At which strain along [001] under uniaxial stress does Ta2O5 (Cmmm) have a density of 7.65 g/cm³? Tolerance 0.01 g/cm³. Runs use PET-OMat-S+D3(BJ) in UPET 0.3.1. We can compute at -2.4, -1.6, -0.8 and 0 % and at no other settings.

Initial setting 0 %. Got 7.49 g/cm³. The result is too low. From physics, stretching a crystal usually lowers its density. So the search goes to −1.6 %. It gives 7.60 g/cm³.

From a straight line through the last two results: about −2.33 %. Nearest setting, −2.4 %, gives 7.65 g/cm³. This meets the target of 7.65 g/cm³. Done after three runs.

All runs so far, in the order they were made:

```
strain (%)  density (g/cm³)
0                      7.49
−1.6                   7.60
−2.4                   7.65
```